### Setting the mean nearest-neighbour distance of ScIn3 (Cu3Au type) through the biaxial strain in the (111) plane

This workflow searches for the biaxial strain in the (111) plane that brings the mean nearest-neighbour distance of ScIn3 (Cu3Au type) to 3.1497 Å (tolerance 0.0020 Å). Each run is an r2SCAN calculation in VASP. Calculations can be carried out only at -1.5, -1, -0.5 and 0 %, so any answer is restricted to these settings.

The first run, at 0 %, gives 3.1801 Å. At this point the result is too high. It is known that stretching a crystal usually moves its atoms apart, so the search moves to -0.5 %, obtaining 3.1642 Å. A linear estimate from the last two results puts the target at roughly -0.96 %, so the next run is at -1 %. It gives 3.1483 Å. That is within the tolerance of the target value, and no further runs are needed.